## Finding the pressure at which NiCu (R-3m) reaches a target density

The goal is a density of 9.011 g/cm³ for NiCu (R-3m), within 0.010 g/cm³, by adjusting the pressure. The runs below were done with EAM in LAMMPS. The set of settings is fixed at 0, 1.5, 3 and 4.5 GPa, and runs outside that set are not possible.

I started at 0 GPa, which gives 8.898 g/cm³. The value so far is too low. Since pressure raises the density, the next setting to try is 3 GPa, which gives 9.052 g/cm³. From a straight line through the two most recent results, the target should be at about 2.2 GPa. The run at 1.5 GPa, as close as possible to that, gives 8.978 g/cm³. The search ends without a match. Settings 1.5 GPa and 3 GPa are neighbours, and their results bracket 9.011 g/cm³, yet both fall outside the tolerance. Of the two, 1.5 GPa comes closest at 8.978 g/cm³. Interpolating linearly between them puts the target at roughly 2.2 GPa.